For GaCd2CuS4 (I-42m), the biaxial strain in the (100) plane is sought at which a volume per atom of 22.56 Å³ is obtained, with a tolerance of 0.03 Å³. All runs were carried out with PBE in CP2K 2026.2. The set of settings for which runs are possible is limited to -3.6, -2.4, -1.2 and 0 %.

Starting at 0 %, the calculation yields 22.74 Å³. It is known that stretching a crystal usually gives it more volume. With the value so far too high, −2.4 % was therefore calculated next, giving 22.33 Å³. A linear estimate from the last two runs places the target at about −1.1 %. The calculation is therefore performed at −1.2 %, the closest available setting, and yields 22.54 Å³. Since the deviation from 22.56 Å³ is within the tolerance, this setting was accepted and the search was terminated after three runs.